## Finding a crystal with the right mean nearest-neighbour distance among crystals that contain indium

We have 13 crystals that contain indium and want the one whose mean nearest-neighbour distance is 2.3022 Å, within 0.0300 Å. Each candidate gets its own LAK calculation in VASP 6.6.1, one after another. Each candidate's mean atomic mass is already available, as listed here:

```
candidate	mean atomic mass (u)
In2BiP (R3m)	117.4
InN (NiAs type)	64.4
Al2Ga3InN6 (P31m)	38.5
InN (rock salt)	64.4
LaYIn2O6 (P3m1)	55.3
In3Pd8Sb (P-6m2)	109.8
InN (WC type)	64.4
Ba3Ca3InBiO2 (P-4m2)	88.8
Y6ScInN8 (R-3m)	50.3
Ga3InAs4 (P-4m2)	78.0
AlGaIn4N6 (P3)	53.3
In5Sb3As2 (I-4m2)	108.9
AlInO3 (P6_3/mmc)	38.0
```

Among earlier results for crystals that contain indium, those with a higher mean atomic mass mostly have a larger mean nearest-neighbour distance, so that is what guides the choice here.

Our first pick is Al2Ga3InN6. It comes out at 1.9437 Å.

Since that is too low, InN (NiAs type), with a higher mean atomic mass of 64.4 u, is next. Result: 2.3763 Å.

We're above the target, so we pick LaYIn2O6, whose mean atomic mass of 55.3 u is lower. That gives 2.2866 Å.

So this is the crystal we were looking for.